The aim is to find the share of Zn replaced by Cd that brings the density of MgZn3O4 (Pm) to 5.165 g/cm³ with a tolerance of 0.040 g/cm³. Calculations are carried out at the WC level in SIESTA 5.4.2. No settings other than 0, 16.7, 50, 83.3 and 100 % were included in the calculations.

Starting at 100 %, we obtain 5.804 g/cm³. With the extreme setting yielding an excessive value in the first run, the remaining candidates all lie on a single side. The subsequent calculation at 83.3 % returns 5.713 g/cm³. The last step went the right way but stopped short of the target, so 50 % is tried next, returning 5.474 g/cm³. From a linear estimate through the last two points, the target should lie at roughly 7 %. At 0 %, the closest available setting, we obtain 4.967 g/cm³. The last two runs, joined by a straight line, indicate a setting of about 20 %. The nearest available choice is 16.7 %, returning 5.160 g/cm³. The target is reproduced within the tolerance, and the search terminates at this point.